Finding the share of Al replaced by Ga that gives AlN (zinc blende) a chosen density

Here the task is to find the share of Al replaced by Ga that brings the density of AlN (zinc blende) to 5.5 g/cm³, with a tolerance of 0.1 g/cm³. The runs are done with PBEsol+D3(BJ)-ATM in the unnamed code. The runs I have available cover 0, 25, 50, 75 and 100 % and nothing in between.

Starting at 0 %, I find 3.3 g/cm³. My first run used a setting at one end of the range, and the value came out too low. That leaves settings on one side only, so I try 50 % next, which gives 4.8 g/cm³.

The linear estimate from the last two runs is about 73 %. The nearest setting I can use is 75 %, and there I obtain 5.5 g/cm³. The result lies within the tolerance of the target, so I am done after three runs.